We want to find the thickness of a film with (11-20) faces at which B2PN (P3m1) has an electron affinity of 4.430 eV, to within 0.070 eV. The calculations are done with PBE in GPAW. In this protocol, the allowed settings are fixed to 4.3, 5.8, 7.2 and 8.7 Å. Intermediate settings cannot be run.

The starting point is 8.7 Å, with a result of 3.894 eV. We started at the edge of the range of settings, and the value obtained there falls short of the target. This leaves only one side open. The second step therefore takes 7.2 Å, and the calculation returns 3.904 eV. Right direction, not far enough. A run at 5.8 Å gives 4.418 eV. The target is reached within the tolerance after three runs, and the search is complete.